Among 10 crystals of three elements, the search looks for one whose mean nearest-neighbour distance comes to 2.330 Å, give or take 0.020 Å, calculating candidates one by one with rVV10 in the unnamed code. The following table gives the known mean atomic mass for every candidate.

```
candidate  structure  mean atomic mass (u)
Ga2Te2Se        R-3m                    95
Ge2TeS        Pmc2_1                    76
AlBAs2         P-3m1                    47
Al3InSe4          P1                    64
Pt2MoS6         C2/m                    75
Ga2BrN         P-6m2                    58
CdSnBr4       P4/nmm                    92
ScBN2          P-6m2                    21
V2Ge2Te5        P3m1                    98
WMo3Te8         Imm2                   124
```

In earlier calculations on crystals of three elements, a higher mean atomic mass has mostly been accompanied by a larger mean nearest-neighbour distance, which gives the search a sensible direction.

First in line is Al3InSe4, with a calculated mean nearest-neighbour distance of 2.497 Å.

That is too high, so the next candidate should have a lower mean atomic mass: AlBAs2, with 47 u. It gives 2.342 Å.

That falls inside the tolerance, so this is the crystal the search set out to find.